### Finding the biaxial strain in the (0001) plane that gives PtS2 (CdI2 type) a desired minimum optical phonon frequency

We want to find the biaxial strain in the (0001) plane at which PtS2 (CdI2 type) has a minimum optical phonon frequency of 277 cm⁻¹, to within 1 cm⁻¹, using LDA calculations in SIESTA. Calculations are available only at the following settings: -1, 0, +1 and +2 %.

We begin at +1 % and obtain 289 cm⁻¹. This is too high, and from one run alone we cannot tell which way to go. A second run at −1 % gives 300 cm⁻¹. The last step went the wrong way, so we go to the other side, to +2 %, which gives 278 cm⁻¹. The result lies within the tolerance of the target value, so no further runs are needed.